Strain along [11-20] under uniaxial stress as a means of adjusting the minimum direct gap of AlN (wurtzite)

Calculations with PBE in VASP 6.6.1 were used to find the strain along [11-20] under uniaxial stress at which AlN (wurtzite) has a minimum direct gap of 3.84 eV, within 0.01 eV. The accessible settings are restricted to 0, +1, +2 and +3 %.

The starting point was 0 %, which gave 4.06 eV.

Starting at the limit of the range, the first run gave too high a value. The remaining settings all lie on one side of it. Of these, +2 % comes next. Its run gives 3.91 eV.

Drawing a straight line through the last two results gives about +2.9 % for the target. The closest setting available, +3 %, gave 3.84 eV.

This lies within the tolerance of the target value. No further runs are needed.